**Tuning the lattice parameter c of Co3RuSi8 (C2/m) by pressure**

The pressure at which the lattice parameter c of Co3RuSi8 (C2/m) equals 6.716 Å within 0.003 Å is sought. Calculations are carried out with MACE-MPA-0 in MACE 0.3.16. No setting other than 0, 1.5, 3, 4.5 and 6 GPa can be used in a run.

Starting at 0 GPa, the first result is 6.767 Å.

Because pressure usually shortens the lattice parameters and the current value is too high, 3 GPa is chosen for the next run. It yields 6.731 Å.

The last two runs are joined by a straight line, which meets the target at roughly 4.2 GPa. A run at 4.5 GPa, the nearest available setting, yields 6.716 Å.

The search therefore ends, the target of 6.716 Å having been reached within the tolerance after three runs.